Nb (bcc): choosing the pressure to reach a target product of resistivity and mean free path

We want to find the pressure at which Nb (bcc) has a product of resistivity and mean free path of 3.75 ×10⁻¹⁶ Ω m², give or take 0.01 ×10⁻¹⁶ Ω m². The runs use PBEsol in the unnamed code. We can run the calculation at 0, 3, 6 and 12 GPa, and at no other setting.

Our starting point is 0 GPa, which gives 3.85 ×10⁻¹⁶ Ω m². Because the first run already sat at the end of the range and came out too high, every remaining setting lies on one side of it. We therefore continued with 3 GPa and obtained 3.80 ×10⁻¹⁶ Ω m².

The last two points, joined by a straight line, suggest about 6.0 GPa. We take the nearest available setting, 6 GPa, which gives 3.75 ×10⁻¹⁶ Ω m². The result lies within the tolerance, which completes the search after three runs.